Search over biaxial strain in the (110) plane for a target volume per atom in TiN (rock salt)

For TiN (rock salt), runs with SevenNet-0 in SevenNet search for the biaxial strain in the (110) plane that brings the volume per atom to 9.73 Å³, within 0.01 Å³. At settings other than -0.5, 0, +0.5 and +1 %, no runs can be done.

Starting at 0 % yields 9.62 Å³. Next is +1 %, chosen because stretching a crystal usually gives it more volume and the value so far is too low. It gives 9.73 Å³. The target of 9.73 Å³ is met within the tolerance, and the search is complete after two runs.